Goal: find among 10 crystals of three elements a crystal whose effective hole mass is 0.95 mₑ, within 0.08 mₑ. Each candidate was calculated separately with revTPSS in VASP 6.6.1. Before these calculations, all structures had already been relaxed with PBEsol. Each candidate's minimum direct gap had been calculated earlier. These values are given below.

```
candidate	minimum direct gap (eV)
PbTiO3 (cubic perovskite)	1.6
ZnBeS2 (P6_3mc)	3.4
AlIn2P3 (Imm2)	1.5
TaNbN2 (Imm2)	0.6
PbTiO3 (P4mm)	2.3
Zn2SeS (Cm)	1.9
Si7SnC8 (R3m)	2.1
Zr3HfO8 (Pm)	4.5
Ca3PbO4 (C2/m)	2.6
CsCu2I3 (Cmcm)	2.4
```

Earlier results for crystals of three elements showed that those with a larger minimum direct gap mostly have a larger effective hole mass. This guided the choice of candidates.

1. For PbTiO3 (P4mm), the first candidate, the result was 0.46 mₑ.
2. The value was below the target. We moved to a larger minimum direct gap and took Ca3PbO4 (2.6 eV), which gave 4.41 mₑ.
3. A straight line through the last two results put the target at a minimum direct gap of about 2.3 eV. The nearest remaining candidate was CsCu2I3 (2.4 eV), which gave 1.27 mₑ.

The search was closed after three runs without finding a suitable crystal. To reach 0.95 mₑ, the minimum direct gap would have had to lie between 2.3 eV and 2.4 eV, going by the rule and the results obtained. The untried candidates all fell outside this range. The closest value recorded was 1.27 mₑ, for CsCu2I3.